My aim was to find the strain along [001] under uniaxial stress for which the volume per atom of CrMoBi4 (P2) comes to 26.80 Å³ with an accuracy of 0.02 Å³. I did this with PET-OMat-S in UPET. I could only run the calculations at 0, +1, +2 and +3 %.

I began with a run at +1 %, which gave 26.90 Å³. The value so far was too high. Since stretching a crystal usually gives it more volume, I moved to 0 %, which gave 26.81 Å³. Since this lies within the tolerance, I took it as the final result and stopped.